We asked at which pressure the volume per atom of Ta2VSbO10 (Pm) reaches 11.407 Å³, to within 0.060 Å³, and answered this with SevenNet-0+D3(BJ) calculations in SevenNet. Runs could be performed only at 0, 5, 10 and 20 GPa.

Starting at 0 GPa, we obtain 12.084 Å³. Our value is too high. We know that pressure lowers the volume per atom, so the next setting to try is 5 GPa, and it yields 11.719 Å³. Fitting a straight line to the last two points gives an estimate of about 9.3 GPa. The next run is at the nearest available setting, 10 GPa, and gives 11.415 Å³. This is within the tolerance, so the search is complete.